Choosing the volume per atom for a target pressure in In (Pm-3m)

We want to know at what volume per atom the pressure of In (Pm-3m) comes to 0.9 GPa, give or take 0.3 GPa. To find out, we run BLYP in VASP. Calculations are limited to this set: 29.207, 30.535, 31.862, 33.19, 34.518 and 37.173 Å³.

The first run, at 30.535 Å³, gives 2.1 GPa. A value that is too high has to be corrected, and because a smaller volume means a higher pressure, the correction means going to 34.518 Å³. That run gives -0.6 GPa.

Fitting a straight line to the last two points gives about 32.3 Å³. The closest setting we can use is 31.862 Å³, with a result of 1.0 GPa. That is close enough to 0.9 GPa, and the search ends after three runs.